This section looks for the pressure that gives LiCuO2 (C2/m) a mean nearest-neighbour distance of 1.882 Å, within 0.002 Å. All runs use PBEsol in VASP. Calculations are available only at 0, 2.5, 5 and 10 GPa.

The first run is at 0 GPa. It gives 1.899 Å.

A result that is too high calls for a change of setting. The change is chosen because pressure usually brings the atoms closer together. 2.5 GPa is taken next. It yields 1.889 Å.

The straight line through the last two points gives 4.3 GPa. The nearest possible setting is 5 GPa. There the value is 1.881 Å.

The result at 5 GPa, 1.881 Å, meets the target. No further run is needed.